**Search over biaxial strain in the (0001) plane for the target volume per atom of ZrMoN2 (P-6m2)**

The task is to determine the biaxial strain in the (0001) plane that brings the volume per atom of ZrMoN2 (P-6m2) to 11.21 Å³ within 0.02 Å³. All runs use PBEsol in VASP 6.6.1. Only the settings 0, +1, +2 and +3 % can be run.

The first run, at 0 %, gives 10.91 Å³.

Stretching a crystal usually gives it more volume. With the value too low, this points to +2 % as the next setting. Result: 11.22 Å³.

The result meets the target of 11.21 Å³ within tolerance. The search ends after two runs.